The task: find among 13 crystals of space group Cm that contain oxygen one whose Debye temperature is 306.26 K, within 10.00 K. I worked through the candidates one at a time with MACE-MPA-0 in MACE 0.3.16.

Here is the mean atomic mass of each candidate, known in advance:

| candidate | mean atomic mass (u) |
|---|---|
| ScZn2Al3O8 | 27.5 |
| LuAlGa2O6 | 43.7 |
| ScAl2InO6 | 31.0 |
| Y2GeSnO7 | 43.7 |
| Mg2Al3InO8 | 26.6 |
| MgZn4CdO6 | 41.2 |
| Y2ZrHfO7 | 50.9 |
| Mg3Zn3Al3GaO12 | 27.8 |
| Y2SiSnO7 | 39.7 |
| NbGa2SbO8 | 40.2 |
| Mg2Zn3CdO6 | 37.8 |
| Lu2TaAsO8 | 61.2 |
| Zn3Al2SnO8 | 35.5 |

For crystals of space group Cm that contain oxygen, earlier results show a clear tendency: a higher mean atomic mass mostly comes with a lower Debye temperature. I let this guide the choice.

I began with Y2SiSnO7 and got 392.66 K. The value is too high, so the next candidate has a higher mean atomic mass: Y2ZrHfO7, at 50.9 u, giving 312.00 K. That meets the target of 306.26 K, so this crystal is the one.